Which biaxial strain in the (001) plane gives InSb (zinc blende) a density of 5.320 g/cm³, within 0.010 g/cm³? Runs with PET-OMat-S in UPET settle this. We may carry out runs at -1.5, 0, +1.5 and +3 % and at no intermediate or additional settings.

At 0 % the result is 5.384 g/cm³. So far the result is too high, and stretching a crystal usually lowers its density. This points to +1.5 %, where we obtain 5.322 g/cm³. This falls within the tolerance, which ends the search.